### Which thickness of a film with (010) faces gives Li2Ga (Cmcm) the work function we want

Goal: find the thickness of a film with (010) faces at which the work function of Li2Ga (Cmcm) is 3.28 eV, give or take 0.02 eV. The calculations are done with PBEsol in the unnamed code. Only a fixed set of settings is available for runs, namely 4.7, 9.4, 14 and 18.7 Å.

We start at 14 Å and get 3.66 eV.

That is too high, and from one run we cannot tell which way to go, so the second run is at 18.7 Å. It gives 3.67 eV.

Since that went the wrong way, the next run is at 9.4 Å, on the opposite side. It gives 3.61 eV.

The step helped but did not get us there, so we push on to 4.7 Å, which gives 3.29 eV.

With that, the result is inside the tolerance and no further runs are needed.